# Searching among crystals that contain phosphorus for a crystal with a given effective hole mass

I search 15 crystals that contain phosphorus for an effective hole mass of 2.423 mₑ, allowing 0.090 mₑ. One candidate at a time, I compute the effective hole mass with r2SCAN in VASP. The structures used here had already been relaxed with PBEsol.

Earlier calculations give the minimum direct gap of each candidate, as listed below.

| candidate | structure | minimum direct gap (eV) |
|---|---|---|
| Al4As3P | R3m | 2.6 |
| Al2GaInP4 | Cm | 2.0 |
| Al4GaP5 | R3m | 2.6 |
| AlIn2AsP2 | Cm | 1.5 |
| GaBP2 | P-4m2 | 0.9 |
| Ga3In2P5 | R3m | 1.2 |
| Cd2Si2Sb3P | C2 | 0.8 |
| Al2AsP | Cm | 2.1 |
| Ga5As4P | R3m | 1.2 |
| LuPO4 | I4_1/amd | 6.8 |
| CsSbP2O8 | P-3 | 3.9 |
| Al2BP3 | I-4m2 | 1.3 |
| Al2GaAs2P | Cm | 1.9 |
| Al4AsP3 | Cm | 2.0 |
| Al5InP6 | Cm | 2.1 |

In earlier results for crystals that contain phosphorus, the effective hole mass is mostly larger when the minimum direct gap is larger. This tells me which candidate to try.

I start with Ga3In2P5, whose effective hole mass comes out as 0.259 mₑ. To bring the value up I need a larger minimum direct gap, so I calculate LuPO4 (6.8 eV) and find 3.025 mₑ. Too high. I move to a smaller minimum direct gap and choose CsSbP2O8 (3.9 eV), which gives 2.423 mₑ. With this I have found the crystal for the target of 2.423 mₑ after three runs.